## Which of the crystals of space group Amm2 has the band gap we want?

Here we have 8 crystals of space group Amm2, and we look for one with a band gap of 1.71 eV, within 0.03 eV. The band gap is calculated for one candidate at a time with HSE06 in VASP 6.6.1. Each candidate's volume per atom is known from earlier calculations, as shown in this table:

```
candidate      volume per atom (Å³)
Na4P3C4N                     22.199
Al3BP4                       18.124
B8SbAsP6                     12.452
CdCu2SnSe2S2                 23.099
AlGa2InAs4                   24.127
GaInCd4Ag2Se8                27.835
Al3InP4                      21.657
Ca8Bi3PO2                    25.581
```

To choose well, we use what earlier results show for crystals of space group Amm2, namely that a larger volume per atom mostly comes with a smaller band gap.

Our first candidate, CdCu2SnSe2S2, gives 0.99 eV. The value is below the target. We move to a smaller volume per atom and pick Al3BP4, with 18.124 Å³, which gives 1.66 eV. Since the result is too low, the next candidate should have a smaller volume per atom. We take B8SbAsP6 (12.452 Å³) and get 1.72 eV. So this is the crystal we were looking for, and the search stops here after three runs.